Among 11 crystals of the ReO3 type, a crystal with a density of 4.616 g/cm³ ± 0.100 g/cm³ is sought. Candidates are calculated one after another using the unnamed plane-wave code at the PBE level.

Known values of the mean atomic mass for all candidates are given in the following table.

| candidate | mean atomic mass (u) |
|---|---|
| WSe3 | 105 |
| TaSi3 | 66 |
| CoH3 | 15 |
| WS3 | 70 |
| BiF3 | 66 |
| SiC3 | 16 |
| In3Cu | 102 |
| WTe3 | 142 |
| Pb3Se | 175 |
| CuF3 | 30 |
| AlW3 | 145 |

Among crystals of the ReO3 type, a higher mean atomic mass has mostly been found together with a higher density in earlier results, and the search is guided accordingly.

A first calculation for WSe3 gave a density of 5.787 g/cm³.

Since the value was above the target, WS3 was tried next, with a lower mean atomic mass of 70 u. The result was 4.520 g/cm³.

With this result inside the tolerance, the search among the crystals was concluded after two runs.